To identify which of 13 crystals of space group R3m that contain phosphorus has a mean nearest-neighbour distance of 2.449 Å, within 0.010 Å, candidates are calculated singly with LDA in SIESTA.

For every candidate, the mean atomic mass is known in advance, as listed here.

| candidate | mean atomic mass (u) |
|---|---|
| Ga4InSbP4 | 63.94 |
| InBAsP | 57.88 |
| AlBP2 | 24.93 |
| GaBAsP | 46.61 |
| In5Sb4P | 109.21 |
| Ga7As3P4 | 59.77 |
| Ga5SbAs2P2 | 68.22 |
| AlSbP2 | 52.67 |
| ZnInPTe | 84.69 |
| TlBAsP | 80.27 |
| GaAlP2 | 39.66 |
| AlGaIn3P5 | 59.60 |
| Al3In2As3P2 | 59.73 |

The choice of candidates follows a trend seen in earlier results for crystals of space group R3m that contain phosphorus, where a higher mean atomic mass mostly goes with a larger mean nearest-neighbour distance.

For AlBP2, the first candidate, the mean nearest-neighbour distance comes out as 2.072 Å. The result is too low. The next candidate, Ga5SbAs2P2, has a higher mean atomic mass (68.22 u) and gives 2.409 Å. A linear estimate based on the last two results points to a mean atomic mass of about 73.36 u, and TlBAsP, the nearest remaining candidate at 80.27 u, yields 2.146 Å. With TlBAsP, the result moved away from the target instead of toward it. The mean atomic mass evidently does not account for everything, and the search continues. Since the value falls short of the target, a crystal with a higher mean atomic mass is chosen next. This is In5Sb4P, at 109.21 u, which gives 2.720 Å. The value lies above the target, so ZnInPTe, whose mean atomic mass is lower at 84.69 u, is calculated next. It gives 2.448 Å. The result agrees with the target of 2.449 Å within the tolerance. The search ends with this crystal.